The candidates are 12 crystals that contain aluminium. The goal is a minimum direct gap of 4.6 eV, within 0.2 eV. Each candidate is calculated separately with r2SCAN in the unnamed code. Earlier calculations provide the starting data. The table lists the formation energy for each candidate.

| candidate | formation energy (eV/atom) |
|---|---|
| AlGaO3 (R3) | -2.610 |
| AlGa3P2N2 (Cm) | -0.495 |
| AlGaInAs3 (P3m1) | -0.467 |
| NaLiAl2Se4 (C222_1) | -1.206 |
| Sc2AlInO6 (R3) | -3.150 |
| AlBP2 (P-4m2) | -0.339 |
| La2Y2Al2O9 (P3m1) | -3.191 |
| ScAlO3 (C2/c) | -3.483 |
| AlIn2SbAs2 (Cm) | -0.374 |
| Al4GaSb5 (R3m) | -0.261 |
| AlGaIn2O6 (Cm) | -2.147 |
| Al2In3Sb5 (I-4m2) | -0.238 |

For crystals that contain aluminium, earlier results show a trend. Where the formation energy is higher, the minimum direct gap is mostly smaller. The choice of candidates follows this trend. The search starts with La2Y2Al2O9. The result is 2.6 eV. The value is too low. ScAlO3 is calculated next, because its formation energy of -3.483 eV/atom is lower. The result is 4.5 eV. The target of 4.6 eV is met by this crystal. The search stops after two runs.